**Selecting from films that contain tellurium by electron affinity**

Target: an electron affinity of 3.5 eV, within 0.1 eV, among 10 films that contain tellurium. Candidates are run one by one with PBEsol in Quantum ESPRESSO 7.5. The table lists the band gap of every candidate, taken from earlier calculations.

```
candidate          crystal structure                   film  band gap (eV)
HgCdTe2(11-20)                   R3m                  4.6 Å           1.58
Pb4TeSeS2(100)                  C2/m                 14.0 Å           1.08
Cd3Te2Se(010)                   Imm2                  6.7 Å           1.47
GeTe(11-20)                      R3m                 12.5 Å           0.52
Zn2Cd2Te3S(11-20)                  –  9 Å, S at the surface           1.39
RuTe2(001)                      Pa-3                  9.6 Å           0.42
CdAg2SiTe4(100)                I-42m                 12.5 Å           0.81
BeTe(110)                zinc blende                 17.8 Å           1.44
Bi3SbTe5Se(010)                   Cm                  8.6 Å           0.64
Pb5TeS4(110)                    I4/m                 20.1 Å           0.56
```

Earlier results for films that contain tellurium show that those with a larger band gap mostly have a smaller electron affinity. This guides the choice here. First: Pb5TeS4(110), with an electron affinity of 3.7 eV. Above the target. A larger band gap is tried with CdAg2SiTe4(100) (0.81 eV), which gives 4.6 eV. The result for CdAg2SiTe4(100) moved away from the target, against the rule of thumb. Band gap is not all that counts. The search goes on. Since the value is too high, I move to HgCdTe2(11-20), whose band gap is larger at 1.58 eV. The result is 3.6 eV. That matches the target of 3.5 eV, so this is the crystal sought. The search ends after three runs.